This search uses LDA in GPAW 26.7.0 to calculate the work function of 11 films with (111) faces, one at a time, until one comes to 5.17 eV within 0.05 eV.

The table below shows each candidate's mean nearest-neighbour distance, as found in earlier calculations.

\begin{tabular}{lrrr}
\hline
candidate & crystal structure & film & mean nearest-neighbour distance (Å) \\
\hline
CoSi2(111) & fluorite & 12.2 Å & 2.2692 \\
Li3Sb(111) & Cu3Au type & 11.8 Å & 2.8470 \\
Mg9CdHg2(111) & – & 8 Å, Hg at the surface & 3.0212 \\
LiCd(111) & Fd-3m & 11.2 Å & 2.7373 \\
Al2Au(111) & antifluorite & 13.9 Å & 2.5592 \\
MnPt3(111) & Cu3Au type & 4.4 Å & 2.6663 \\
Al3Co(111) & Cu3Au type & 4.3 Å & 2.5360 \\
Mg9CdBi2(111) & – & 8 Å, Bi at the surface & 3.0507 \\
Al(111) & fcc & 4.7 Å & 2.8181 \\
Te(111) & Pm-3m & 7.3 Å & 2.9811 \\
Mg3Cd(111) & – & 8 Å, Cd at the surface & 3.0512 \\
\hline
\end{tabular}

Previous results for films with (111) faces point to a simple pattern. Where the mean nearest-neighbour distance is larger, the work function is mostly smaller, and the search follows that.

Candidate one is Mg9CdBi2(111), and it gives 4.03 eV. Since the value falls short, we turn to Al2Au(111), with a smaller mean nearest-neighbour distance of 2.5592 Å. The result is 4.45 eV. Below target. Next is CoSi2(111), chosen for its smaller mean nearest-neighbour distance (2.2692 Å), and it gives 5.18 eV. This crystal fits the target, and the search ends here.